### Finding the pressure that gives Sr2HfTiO6 (P4/mmm) a chosen lattice parameter c

Problem: find the pressure for which the calculated lattice parameter c of Sr2HfTiO6 (P4/mmm) lies within 0.005 Å of 3.954 Å. Method: PBEsol, in VASP. Only the following settings are available for runs: 0, 4, 8 and 12 GPa.

At 0 GPa, the starting point, the result is 4.019 Å. Here pressure usually shortens the lattice parameters. With the value so far too high, that places the next run at 8 GPa, and the result there is 3.964 Å. We moved in the right direction, but not far enough. The next run, at 12 GPa, gives 3.940 Å. Between 8 GPa and 12 GPa, which are adjacent settings, the result crosses the target of 3.954 Å. Neither of them is within the tolerance, however. Of the two, 8 GPa comes closest with 3.964 Å. Drawing a straight line between the two results, we would expect the target at about 9.7 GPa.